We look for the strain along the line at right angles to a shortest lattice vector under uniaxial stress that brings the minimum direct gap of BNO2 (single layer) to 0.387 eV (tolerance 0.005 eV), calculating with rev-vdW-DF2 in CP2K 2026.2. Calculations can be done at -1, -0.5, 0, +0.5 and +1 % and at no other setting.

At 0 %, the result is 0.366 eV. That is too low. One run alone does not tell which way to go, so the next is at -1 %. It gives 0.316 eV. Drawing a straight line through the last two results gives roughly +0.42 %. The nearest setting we can use is +0.5 %, and it gives 0.390 eV. This meets the target, and we stop.